Which of 11 crystals of space group F-43m that contain fluorine reaches a lattice parameter a of 8.47 Å, within 0.04 Å, is settled by calculation. With SevenNet-0 in SevenNet, the candidates are treated one at a time.

For every candidate the mean atomic mass is already known, and the table below lists it.

| candidate | mean atomic mass (u) |
|---|---|
| MgIn2N2F2 | 45.71 |
| Li4FeF7 | 18.05 |
| MgAl2N2F2 | 20.61 |
| CsKGaAgF6 | 46.36 |
| Zr6SnPbO8F12 | 43.90 |
| K2NaCoF6 | 27.41 |
| MgGa2N2F2 | 32.82 |
| MgSc4ZnN4F4 | 28.68 |
| Li4MnF7 | 17.97 |
| Sc2ZnN2F2 | 31.61 |
| MgZnGa4N4F4 | 35.76 |

Earlier results for crystals of space group F-43m that contain fluorine show that those with a higher mean atomic mass mostly have a larger lattice parameter a. This guides the choice of the next candidate.

1. First we calculate MgGa2N2F2, which gives 8.93 Å.
2. Too high. Following the rule of thumb, we choose K2NaCoF6, whose mean atomic mass of 27.41 u is lower, and find 8.70 Å.
3. Joining the last two results by a straight line, we expect the target at a mean atomic mass of about 22.00 u. Among those left, MgAl2N2F2 (20.61 u) is nearest and gives 8.64 Å.
4. This is too high, so the next candidate should have a lower mean atomic mass: Li4FeF7, with a mean atomic mass of 18.05 u. It gives 8.45 Å.

Its result lies within the tolerance of the target, so this is the crystal sought, found after four runs.